Which of the crystals of space group P-3m1 has the wanted maximum zone-centre phonon frequency without LO shift

The aim is to find, among 14 crystals of space group P-3m1, one with a maximum zone-centre phonon frequency without LO shift of 372 cm⁻¹, within 10 cm⁻¹. Candidates are calculated one by one with PBEsol in GPAW.

Each candidate's volume per atom is already known from earlier calculations, as listed below.

\begin{tabular}{lr}
\hline
candidate & volume per atom (Å³) \\
\hline
Zr2HfN3 & 11.6 \\
AlCu2Ag & 13.8 \\
Cs2AlCuCl6 & 26.1 \\
Pb3SeS2 & 26.5 \\
SrZn2P2 & 19.9 \\
Ge3Se2S & 20.6 \\
Cs2NaBr3 & 38.9 \\
CaZn2P2 & 18.5 \\
LiGaS2 & 16.3 \\
AlCu2Ru & 12.8 \\
Pt2Si3 & 15.9 \\
LaAl2Ge2 & 22.1 \\
Cu3Pt2 & 14.9 \\
SiC2 & 9.1 \\
\hline
\end{tabular}

The choice is guided by earlier results for crystals of space group P-3m1: where the volume per atom is larger, the maximum zone-centre phonon frequency without LO shift is mostly lower.

The search starts with SrZn2P2, which gives 299 cm⁻¹. The last result is too low. A smaller volume per atom points to CaZn2P2 (18.5 Å³), which gives 300 cm⁻¹. Too low. Next comes LiGaS2, with a smaller volume per atom of 16.3 Å³. Result: 379 cm⁻¹. This crystal meets the target of 372 cm⁻¹, and the search ends after three runs.